## Share of Na replaced by K required for a target mean nearest-neighbour distance in NaBr (rock salt)

At which share of Na replaced by K does the mean nearest-neighbour distance of NaBr (rock salt) reach 3.009 Å, within 0.020 Å? Calculations with PBEsol in Quantum ESPRESSO answer this. The available settings are limited to 0, 25, 50, 75 and 100 %.

Starting at 0 % gives a value of 2.966 Å.

An end-of-range setting was used first. Its value was too low, and only one direction was left open. The next run, at 50 %, gave 3.138 Å.

The results at 0 % and 50 % bracket the target. At 25 %, between them, the value is 3.061 Å.

The target of 3.009 Å falls between the results of the neighbouring settings 0 % and 25 %. No setting lies between them, and neither result is within the tolerance. 0 % gives the closest value, 2.966 Å. Linear interpolation estimates the crossing at about 11 %.